Which of 12 crystals of space group P2_1/c has a minimum direct gap of 0.750 eV, within 0.100 eV? We calculate the minimum direct gap with HSE06 in VASP, one candidate at a time. The crystal structures used here had been relaxed beforehand with PBEsol.

The mean atomic mass of each candidate is already known and is listed below.

| candidate | mean atomic mass (u) |
|---|---|
| RhAs2 | 84.25 |
| OsSbSe | 130.32 |
| NaSb | 72.38 |
| PtI2 | 149.63 |
| SrSc2ZrO6 | 36.48 |
| LaCuS2 | 66.64 |
| ZrTiPb2O6 | 64.95 |
| MgGeN2 | 31.24 |
| PbTe2O5 | 67.80 |
| BaLa2ZrO6 | 60.24 |
| WO3 | 57.96 |
| MgAlPO5 | 20.28 |

Among crystals of space group P2_1/c, a higher mean atomic mass has mostly gone with a smaller minimum direct gap in earlier results. This guides which candidate to try next.

The first candidate is MgGeN2, and its minimum direct gap comes out as 3.732 eV. Because the last result is too high, the next choice is RhAs2, a crystal with a higher mean atomic mass (84.25 u). It gives 0.790 eV. This meets the target: RhAs2 has 0.790 eV, found in two runs.